At which pressure does the mean nearest-neighbour distance of AgSiB (P6_3/mmc) reach 2.2587 Å, within 0.0030 Å? This is answered here by calculations with PBE in CP2K. For this question, results exist at 0, 2.5, 5, 7.5 and 10 GPa only.

At 0 GPa, the starting point, the result is 2.2909 Å. Because pressure usually brings the atoms closer together, a result that is too high tells us which side to search on. The next run uses 2.5 GPa and gives 2.2736 Å.

From the last two runs, a linear estimate places the target at roughly 4.7 GPa. The next run is at 5 GPa, the closest available setting, and yields 2.2589 Å. This meets the target within the tolerance, and the search stops after three runs.